We search for the strain along [100] under uniaxial stress that brings the density of TiPd (Pmma) to 8.368 g/cm³ ± 0.004 g/cm³. All runs use HSE06 in the unnamed code. The available settings are -3.6, -2.4, -1.2 and 0 %. No other settings can be run.

The search begins at −3.6 %, which gives 8.420 g/cm³.

The last result is too high, and stretching a crystal usually lowers its density. The next setting is −1.2 %. It yields 8.368 g/cm³. This lies within the tolerance. The search stops here, after two runs.